For Cu3AsS4 (P-43m), the biaxial strain in the (111) plane that gives a density of states near the Fermi level of 0.437 states/eV per atom, within 0.004 states/eV per atom, is sought with BEEF-vdW calculations in VASP 6.6.1. The search is limited to runs at -2, -1, 0, +1 and +2 %.

At -2 %, the result is 0.388 states/eV per atom.

The first run sat at the edge of the settings and fell short. Only one side is left to try. -1 % comes next and yields 0.396 states/eV per atom.

Going further in the same direction, to 0 %, gives 0.411 states/eV per atom.

A straight line through the last two runs reaches the target at about +1.7 %. The nearest available setting, +2 %, gives 0.469 states/eV per atom.

A linear estimate from the last two runs puts the target near +0.9 %. The closest setting, +1 %, yields 0.435 states/eV per atom.

The result lies within tolerance, and the search is complete after five runs.

Table of runs, in order of execution:

| strain (%) | DOS within 0.2 eV of the Fermi level (states/eV per atom) |
|---|---|
| -2 | 0.388 |
| -1 | 0.396 |
| 0 | 0.411 |
| 2 | 0.469 |
| 1 | 0.435 |